The task is to find which of 8 crystals that contain copper has a minimum direct gap of 1.491 eV, within 0.060 eV. We calculate the minimum direct gap for one candidate at a time with TPSSh in VASP. We did not relax the structures with the same method. They had already been relaxed with r2SCAN.

For every candidate, the mean atomic mass is known beforehand and listed here.

| candidate | mean atomic mass (u) |
|---|---|
| CuTeCN (P6_3mc) | 54.29 |
| ZnCu2GeSe4 (I-42m) | 72.62 |
| CuSeCN (P6_3mc) | 42.13 |
| CuCSN (P6_3mc) | 30.41 |
| AlIn2Cu3O6 (C2/m) | 45.27 |
| GaIn2Cu3O6 (C2/m) | 48.83 |
| CaCu2GeSe4 (I-42m) | 69.46 |
| CuCNO (P6_3mc) | 26.39 |

The choice is guided by what earlier results show for crystals that contain copper: where the mean atomic mass is higher, the minimum direct gap is mostly smaller. Our first candidate, CuCSN, gives a minimum direct gap of 3.390 eV. Too high. We pick CaCu2GeSe4, whose mean atomic mass is higher at 69.46 u, and obtain 1.507 eV. This crystal meets the target of 1.491 eV within the tolerance, so we stop after two runs.